At what thickness of a film with (001) faces does the density of states near the Fermi level of BaSi (Cmcm) come to 0.88 states/eV per atom, within 0.02 states/eV per atom? The runs below, done with PBEsol in Quantum ESPRESSO 7.5, answer this. I should say that runs are possible at 4.1, 6.1, 8.2 and 10.2 Å and at nothing in between.

I started at 4.1 Å, which gave 1.14 states/eV per atom. The first run was at one end of the available settings, and its result came out too high. That leaves only the settings on one side, so the next run used 8.2 Å, which gives 0.89 states/eV per atom. That meets the target within the tolerance, so there was no need to go further. In all, the search used two runs.